## Control of the band gap of Mg4ZnSnO6 (P2/m) through the pressure

The question here is at which pressure the band gap of Mg4ZnSnO6 (P2/m) reaches 0.767 eV, within 0.010 eV. I answered it with PBEsol calculations in VASP. I could run the calculations only at the following settings: 0, 2, 4 and 6 GPa.

A first run at 0 GPa resulted in 0.923 eV. At the extreme setting used first, the result came out too high. This left settings on one side only, and the following run, at 4 GPa, gave 0.803 eV. A linear estimate from the last two results puts the target near 5.2 GPa. I used the closest available setting, 6 GPa, which gave 0.747 eV. The search ended without a match. The target of 0.767 eV falls between the results for the neighbouring settings 4 GPa and 6 GPa, but both lie outside the tolerance. I report 6 GPa as the closest, at 0.747 eV, and linear interpolation places the target near 5.3 GPa.